At which biaxial strain in the (001) plane does the density of SrRuO3 (I4/mcm) reach 6.216 g/cm³, within 0.008 g/cm³? We answer this with MACE-MPA-0 calculations in MACE 0.3.16. The settings available for the runs are -1, 0, +1 and +2 %, and no others.

The search opens with a run at 0 %, which gives 6.264 g/cm³. Because stretching a crystal usually lowers its density and the current value is too high, the next setting to try is +2 %. This yields 6.158 g/cm³. A straight line through the last two runs reaches the target at about +0.9 %. The nearest available setting is +1 %, which gives 6.212 g/cm³. This is within the tolerance, so the search ends here.